Calculations with PET-OMat-S in UPET are used to find the thickness of a film with (110) faces at which the mean nearest-neighbour distance of NaC (I4_1/acd) comes to 1.880 Å, within 0.002 Å. The available runs cover 4.8, 7.2, 9.6 and 12 Å and nothing in between.

At 9.6 Å, the first calculation yields 1.903 Å.

To see which way the value moves after a first result that is too high, we add a run at 12 Å and obtain 1.912 Å.

The last change was in the wrong direction. A run at 7.2 Å, on the other side, yields 1.902 Å.

Since the last step helped but fell short, the next run is at 4.8 Å, further in the same direction. It returns 1.879 Å.

With the target reached within the tolerance, no further runs are needed. In total the search took four runs.